# Searching crystals that contain zirconium for a given Young's modulus

Exercise: which of 12 crystals that contain zirconium has a Young's modulus of 88.6 GPa, within 10.0 GPa? The Young's modulus is calculated with GFN1-xTB in tblite, one candidate at a time. From earlier calculations, the candidates have the following values of mean nearest-neighbour distance.

```
candidate          mean nearest-neighbour distance (Å)
ZrWS4 (Pc)                                       2.465
ZrSi3Ge3C (P3m1)                                 2.272
ZrTi2MoS8 (C2/m)                                 2.412
ZrTi5N6 (C2/m)                                   2.044
ZrTi4N5 (R-3m)                                   2.094
ZrV3C4 (Pm-3m)                                   2.127
ZrSe2 (Pa-3)                                     2.682
ZrSe2 (I4_1/amd)                                 2.621
Zr2CuSe4 (spinel)                                2.540
ZrTi7N8 (C2/m)                                   2.047
ZrWSe3S (P3m1)                                   2.561
ZrSe2 (Pca2_1)                                   2.660
```

Guide: in earlier results for crystals that contain zirconium, the Young's modulus is mostly lower where the mean nearest-neighbour distance is larger.

We start with ZrTi7N8: 289.1 GPa. Since the value is too high, Zr2CuSe4 follows, its mean nearest-neighbour distance being larger at 2.540 Å. It yields 60.3 GPa. A linear estimate places the target at about 2.479 Å in mean nearest-neighbour distance. Of the remaining crystals, ZrWS4 (2.465 Å) is nearest. Result: 79.9 GPa. This is the crystal sought, found after three runs.